The aim is to find, among 10 bismuth-doped crystals that contain phosphorus, a crystal with a change in volume per atom of 1.0 %, allowing 0.1 %. Calculations with r2SCAN in the unnamed plane-wave code are done for one candidate after another. The distance to the site's neighbours of every candidate is already known from earlier calculations and is collected below.

| candidate | crystal structure | defect | mean distance to neighbours (Å) |
|---|---|---|---|
| MgGeP2 | I-42d | Bi-doped, cell of 40 atoms | 2.7670 |
| InP | zinc blende | Bi-doped, cell of 32 atoms | 2.7648 |
| Mg2Si2AsP3 | C2 | Bi-doped, cell of 64 atoms | 2.6949 |
| Zn2Ge2As3P | C2 | Bi-doped, cell of 32 atoms | 2.7249 |
| SnP | rock salt | Bi-doped, cell of 32 atoms | 2.8438 |
| AlGa5As3P3 | Pm | Bi-doped, cell of 24 atoms | 2.6090 |
| MoP | WC type | Bi-doped, cell of 36 atoms | 2.6694 |
| MgSnAsP | I2_12_12_1 | Bi-doped, cell of 32 atoms | 2.7445 |
| NaSnP | P6_3mc | Bi-doped, cell of 24 atoms | 2.6769 |
| GaP | zinc blende | Bi-doped, cell of 32 atoms | 2.6178 |

Within bismuth-doped crystals that contain phosphorus, earlier results link a larger distance to the site's neighbours to a smaller change in volume per atom in most cases, which offers a guide for the search.

Starting with Bi-doped GaP, we obtain a change in volume per atom of 2.9 %. Since the value is too high, we move to a crystal with a larger distance to the site's neighbours, namely Bi-doped InP at 2.7648 Å. Its result is 1.9 %. As the value is too high, the next candidate should have a larger distance to the site's neighbours. For Bi-doped SnP, with 2.8438 Å, the calculation gives 1.0 %. The search thus ends with this crystal, which matches the target of 1.0 % within the tolerance. In total it took three runs.